# On the choice of biaxial strain in the (010) plane for a given density of Si7Ge3 (R3m)

This search seeks the biaxial strain in the (010) plane for which Si7Ge3 (R3m) has a density of 3.372 g/cm³, with a tolerance of 0.008 g/cm³. Each run is a PBEsol calculation performed in GPAW. Calculations are available only at the following settings: -1.6, -0.8, 0, +0.8 and +1.6 %.

The initial setting is -0.8 %. This gives 3.331 g/cm³.

So far the value is too low. It is known that stretching a crystal usually lowers its density. The search therefore moves to -1.6 %, and the result is 3.370 g/cm³.

The target of 3.372 g/cm³ is thereby met within the tolerance, and the search stops here.